Among 15 films with (100) faces, we look for an ionisation energy of 5.90 eV within 0.10 eV. Candidates are run one after another with HSE06 in VASP. All crystal structures used here come from an earlier relaxation with PBE. Known values of the band gap, taken from earlier calculations, are given for all candidates in the table.

\begin{tabular}{lrrr}
\hline
candidate & crystal structure & film & band gap (eV) \\
\hline
Mg5Te2S3(100) & I-4m2 & 6.4 Å & 2.746 \\
ScGaO3(100) & C2/m & 12.7 Å & 5.139 \\
SiGe2(100) & Pmn2\_1 & 6.0 Å, H-capped & 2.255 \\
ZrHfO4(100) & Cmmm & 10.3 Å & 4.156 \\
Zn5TeSe2S2(100) & I-4m2 & 8.1 Å & 2.454 \\
MgPbO2(100) & P4/nmm & 9.6 Å & 2.304 \\
RbAlF4(100) & P4/mbm & 10.4 Å & 7.946 \\
Ga2InAs3(100) & I-4m2 & 10.4 Å & 1.363 \\
ZrO2(100) & P4\_2/nmc & 5.4 Å & 4.110 \\
BaZrS3(100) & Pnma & 10.8 Å & 1.830 \\
Al3SbAs2(100) & I-4m2 & 8.3 Å & 1.488 \\
Zr2Ti2SO7(100) & – & 8 Å, S at the surface & 4.194 \\
Cs2CdCl4(100) & I4/mmm & 13.4 Å & 4.252 \\
Zn3Te2S(100) & I-4m2 & 6.3 Å & 2.300 \\
Ga3Sb2P(100) & I-4m2 & 4.2 Å & 1.310 \\
\hline
\end{tabular}

For films with (100) faces, earlier results mostly pair a larger band gap with a higher ionisation energy. Candidates are picked with this in mind. Starting from Zn3Te2S(100), the calculated ionisation energy is 5.76 eV. With the result too low, we turn to Zn5TeSe2S2(100), which has a larger band gap (2.454 eV). Result: 5.84 eV. That matches the target of 5.90 eV, and the search among crystals stops here.